Among 10 point defects in crystals that contain aluminium, the one with a substitution energy of 8.4 eV, within 0.2 eV, was sought. The substitution energy was calculated for one candidate at a time at the r2SCAN level with the unnamed code.

The change in volume per atom of each candidate, as known from earlier calculations, is listed in the following table.

| candidate | crystal structure | defect | change in volume (%) |
|---|---|---|---|
| Al2Ga4P5N | C2 | Si-doped, cell of 36 atoms | -0.211 |
| Al3GaIn2N6 | P3m1 | Ge-doped, cell of 36 atoms | 4.604 |
| Nb2AlC | P6_3/mmc | Sn-doped, cell of 32 atoms | 0.999 |
| Mn3Al10 | P6_3/mmc | Si-doped, cell of 26 atoms | -0.503 |
| Al4CuIr | R-3m | Ag-doped, cell of 24 atoms | 1.324 |
| Al2AsP | P-4m2 | Zn-doped, cell of 32 atoms | -0.124 |
| InAlN2 | I-42d | Pb-doped, cell of 32 atoms | 1.526 |
| Al | fcc | Bi-doped, cell of 36 atoms | 3.323 |
| TiAlCu2 | Heusler | V-doped, cell of 32 atoms | -0.253 |
| Al2O3 | Pbcn | Pb-doped, cell of 40 atoms | 4.871 |

Candidates were selected with the help of earlier results for point defects in crystals that contain aluminium, which show that a larger change in volume per atom mostly coincides with a higher substitution energy. Initially, Pb-doped InAlN2 was calculated, and its substitution energy was found to be 2.5 eV. Since the value fell short of the target, Ge-doped Al3GaIn2N6, with a larger change in volume per atom of 4.604 %, was calculated next, yielding 5.1 eV. A crystal with a larger change in volume per atom was required, since the result was too low. For Pb-doped Al2O3, with 4.871 %, the calculation yielded 8.5 eV. Agreement within the tolerance was thereby obtained, and the search among the crystals was ended after three runs.